I looked for the pressure at which the lattice parameter b of AgW3 (Cmmm) hits 4.539 Å (tolerance 0.001 Å), using CHGNet 0.3.0 in the chgnet package. Runs are only available at 0, 1.5, 3 and 4.5 GPa.

First run at 1.5 GPa, result 4.534 Å. Since pressure usually shortens the lattice parameters and the value so far is too low, 0 GPa is the next setting to try. It gives 4.540 Å. This is within the tolerance, and the search is done. An interpolation between the runs puts exactly 4.539 Å at about 0.25 GPa.